Which crystal to pick among crystals that contain iron for a target net spin moment per atom

Using PBE in VASP 6.6.1, the net spin moment per atom was calculated for one candidate at a time, to find which of 12 crystals that contain iron reaches 0.903 μB, within 0.070 μB. The table lists the density of states near the Fermi level of the candidates, as obtained in earlier calculations.

| candidate | DOS within 0.2 eV of the Fermi level (states/eV per atom) |
|---|---|
| Fe2NiPt3 (P2/m) | 0.96 |
| CsKFe4As4 (Cmmm) | 0.81 |
| Sr2HfFeO6 (Fm-3m) | 0.38 |
| SrCaFe2O4 (I4/mmm) | 0.47 |
| FeCo2 (I4/mmm) | 0.79 |
| FeSe (wurtzite) | 1.91 |
| Sr2ZrFeO6 (Fm-3m) | 0.37 |
| Fe4Co3Pd (Cmmm) | 0.99 |
| FeNiPt (P3m1) | 0.90 |
| Cr3Fe3Pb2 (P-6m2) | 0.56 |
| Fe2CoNi2Pt3 (Pmm2) | 0.66 |
| FeNi2 (Cmmm) | 0.83 |

Earlier data on crystals that contain iron point the way here. Those with a higher density of states near the Fermi level mostly show a larger net spin moment per atom.

First in line is Fe2CoNi2Pt3. Its net spin moment per atom is 1.296 μB. Since the value is too high, the next candidate should have a lower density of states near the Fermi level. That is Sr2ZrFeO6, at 0.37 states/eV per atom, and it yields 0.200 μB. Drawing a straight line through the two most recent results gives a density of states near the Fermi level of roughly 0.56 states/eV per atom. Among those left, Cr3Fe3Pb2 (0.56 states/eV per atom) is nearest, and its result is 0.938 μB. This crystal is the one we were looking for, so the search stops here.